The aim is to find the pressure at which Ba2YCu3O8 (P4/mmm) has a lattice parameter a of 3.920 Å, to within 0.003 Å. I use MACE-MPA-0 in MACE. Available settings: 0, 2, 4 and 8 GPa. Calculations at other settings are not possible.

Run one, at 0 GPa: 3.934 Å.

Result so far: too high. It is known that pressure usually shortens the lattice parameters, which points to 4 GPa. That run gives 3.903 Å.

A linear estimate from the two latest runs gives about 1.8 GPa. The closest setting I can use is 2 GPa. It gives 3.918 Å.

It matches the target of 3.920 Å within the tolerance. Search complete.